Objective: identify which of 11 crystals that contain silicon has a band gap of 0.6 eV, within 0.1 eV. The band gap is calculated with PBE+D3(BJ) in VASP, one candidate at a time. The table below gives the mean atomic mass of every candidate, which is known beforehand.

\begin{tabular}{lrr}
\hline
candidate & structure & mean atomic mass (u) \\
\hline
SiPbN2 & P3m1 & 65.8 \\
Si3Bi2O9 & P6\_3/m & 46.2 \\
SiC & zinc blende & 20.0 \\
SiPbCl6 & C2 & 56.0 \\
ZrSiSe & P4/nmm & 66.1 \\
SiPbS4 & P-4m2 & 60.6 \\
Au4Si3 & R-3m & 124.6 \\
MgAu2SiS4 & Pmn2\_1 & 71.8 \\
Na2ZnSiSe4 & P-3m1 & 56.9 \\
SiO2 & Pna2\_1 & 20.0 \\
HgSiN2 & P-6m2 & 64.2 \\
\hline
\end{tabular}

Among crystals that contain silicon, mean atomic mass and band gap mostly move in opposite directions in earlier results: a higher mean atomic mass goes with a smaller band gap. The search uses this. Candidate 1: Si3Bi2O9. Result: 3.5 eV. The result is above the target, so the next candidate has a higher mean atomic mass: ZrSiSe, at 66.1 u. It gives 0.0 eV. By a linear estimate from the last two results, the target lies at a mean atomic mass near 62.7 u. HgSiN2, at 64.2 u, is the closest remaining candidate and gives 0.0 eV. The result is below the target, so the next candidate has a lower mean atomic mass: SiPbCl6, at 56.0 u. It gives 3.4 eV. A straight line through the last two results places the target at a mean atomic mass of about 62.8 u. Of the remaining candidates, SiPbS4 is nearest, at 60.6 u, and gives 0.6 eV. This crystal meets the target of 0.6 eV within tolerance. The search ends after five runs.